Screening crystals of space group P4/mmm that contain oxygen for a chosen degree of spin polarisation near the Fermi level

The search covers 15 crystals of space group P4/mmm that contain oxygen, looking for a degree of spin polarisation near the Fermi level of 15 % within 2 %, and each candidate is calculated individually with PBE in Quantum ESPRESSO 7.5. These calculations start from structures that had already been relaxed with PBEsol.

Below are the candidates together with their mean atomic mass, which is known already.

```
candidate  mean atomic mass (u)
La2MnSiO6                 45.68
Li2HfVO4                  38.41
ScRuBi2O6                 66.00
La2AlRuO6                 50.19
HfVCu2O4                  52.56
La2CoSiO6                 46.08
Mn3NiO                    47.90
La2AlFeO6                 45.66
Sr2RuBiO6                 58.13
Ba2TaFeO6                 60.74
AlRuBi2O6                 64.20
TiRuBi2O6                 66.29
La2NiSiO6                 46.06
La2FeSiO6                 45.77
La2NiSnO6                 55.12
```

Among crystals of space group P4/mmm that contain oxygen, earlier results indicate that a higher mean atomic mass usually goes with a lower degree of spin polarisation near the Fermi level. That trend is used to guide the search.

For the first candidate, La2MnSiO6, the calculated degree of spin polarisation near the Fermi level is 68 %.

Being too high, this calls for a candidate with a mean atomic mass that is higher. ScRuBi2O6, at 66.00 u, gives 37 %.

The result is too high, so a crystal whose mean atomic mass is higher comes next. That is TiRuBi2O6 (66.29 u), which gives 16 %.

This is the one we were after, which ends the search after three runs.